Which biaxial strain in the (001) plane gives Cd2HgS3 (Imm2) the wanted mean nearest-neighbour distance

Here is how I found the biaxial strain in the (001) plane at which Cd2HgS3 (Imm2) has a mean nearest-neighbour distance of 2.5275 Å, to within 0.0010 Å. All runs were done with Stillinger-Weber in LAMMPS 22 Jul 2025. Runs are possible only at -2.25, -1.5, -0.75 and 0 %, so that is the set of settings to choose from.

The first setting was -2.25 %, with a result of 2.5057 Å. The value so far was too low, and since stretching a crystal usually moves its atoms apart, the next setting had to lie on the side that corrects this. I chose -0.75 %, which gave 2.5210 Å.

Drawing a straight line through the last two results puts the target at roughly -0.11 %. The closest setting I could use was 0 %, and there the result was 2.5282 Å. Since this lies within the tolerance, the search was complete after three runs.

Here are all the runs I just described, in the order I made them:

\begin{tabular}{lr}
\hline
strain (\%) & mean nearest-neighbour distance (Å) \\
\hline
-2.25 & 2.5057 \\
-0.75 & 2.5210 \\
0 & 2.5282 \\
\hline
\end{tabular}